The minimum direct gap of crystals that contain silicon and a search for a set value

Goal: a minimum direct gap of 5.87 eV, within 0.20 eV, among 14 crystals that contain silicon. Candidates are calculated singly with PBE in GPAW. The structures used here come from an earlier relaxation with r2SCAN. Known values of the mean atomic mass for the candidates are listed here.

```
candidate	structure	mean atomic mass (u)
ZrSiGe2O6	Amm2	36.06
SiO2	I-42d	20.03
SiGeSnS6	Cc	45.75
Si5GeN8	R-3m	23.22
Ti2SiSnO8	Pmmm	30.88
SiSn3C4	P-43m	54.03
Ti3SiC4	P-43m	27.47
Si7Ge	I-42m	33.65
CrSi2	P6_422	36.06
CsRbSiI5Br	Imm2	106.76
ZrSiO4	P4/nbm	30.55
Mg2SiGeO6	R3	24.53
Si3GeO8	C2	23.74
Si3Ge3N8	Cc	29.59
```

Guide for the search: in earlier results for crystals that contain silicon, a higher mean atomic mass mostly came with a smaller minimum direct gap.

The calculation for SiSn3C4, the first candidate, gives 1.75 eV.

The value falls short of the target. A crystal with a lower mean atomic mass is next, SiO2 with 20.03 u, and it gives 5.94 eV.

The match is within the tolerance, so the search over crystals is complete.